The minimum direct gap of GaAlN2 (R3m) and the biaxial strain in the (0001) plane needed to reach a given value

We now ask at which biaxial strain in the (0001) plane the minimum direct gap of GaAlN2 (R3m) reaches 2.13 eV, to within 0.02 eV, and we answer this with calculations using PBE in VASP 6.6.1. We should keep in mind that runs are possible only at 0, +1, +2 and +3 %.

The search opens with a run at 0 %, which gives 2.52 eV. The first run was made at one end of the range of settings, and its value came out too high. Only settings on one side of it are left to try, so we turn next to +2 %, which gives 2.31 eV.

The straight line through the two most recent runs crosses the target at about +3.7 %. Taking the closest available setting, +3 %, we find 2.12 eV. That falls within the tolerance, so no further runs are needed, and the search is complete after three runs.